For Ge4TeSe2S (Pm), the band gap is to reach 0.606 eV, within 0.020 eV. The biaxial strain in the (001) plane needed for this is found with PBE calculations in PySCF. The structures used here come from an earlier relaxation with rev-vdW-DF2. Runs are available only at -0.5, 0, +0.5 and +1 %.

The search starts at 0 %. This gives 0.655 eV. The value is too high. The direction is not yet known. A second run at -0.5 % gives 0.551 eV. The settings -0.5 % and 0 % are neighbours. The target of 0.606 eV lies between their results. Neither result is within the tolerance. The closest is 0 %, with 0.655 eV. A straight line between the two results reaches the target at about -0.24 %.